Matching a given formation energy among crystals that contain cadmium

Which of 10 crystals that contain cadmium has a formation energy of -0.4385 eV/atom, within 0.0600 eV/atom? To answer this, the formation energy is computed for each candidate in turn, with PBEsol in the unnamed code.

For each candidate, the mean nearest-neighbour distance has been determined in earlier calculations:

```
candidate          mean nearest-neighbour distance (Å)
Cd4HgTe5 (I-4)                                    2.81
Cd6SeS5 (P-4m2)                                   2.53
Mg2Zn3CdO6 (P31m)                                 1.98
ZnCd3Se4 (P-43m)                                  2.52
CdSn5S6 (C2/m)                                    2.77
MgCd2Se3 (P3m1)                                   2.60
KLuCdH6 (P3m1)                                    2.04
BeCd3Se2S2 (Cmm2)                                 2.32
HgCdTe2 (Cm)                                      2.81
ZrCd2SiO6 (Fm-3m)                                 1.98
```

Earlier results for crystals that contain cadmium show that a larger mean nearest-neighbour distance mostly goes with a higher formation energy. This tendency guided the choice of candidates. Starting with Cd6SeS5, the calculated value is -0.6285 eV/atom. This result is too low, so a crystal with a larger mean nearest-neighbour distance is taken next: MgCd2Se3, with 2.60 Å. It gives -0.7813 eV/atom. MgCd2Se3 does not follow the rule of thumb, as its result lies further from the target. Factors other than the mean nearest-neighbour distance thus contribute. The search proceeds. To raise the result, a candidate with a larger mean nearest-neighbour distance is selected: CdSn5S6 (2.77 Å), giving -0.4725 eV/atom. Its value lies within the tolerance, and it is thus the crystal sought.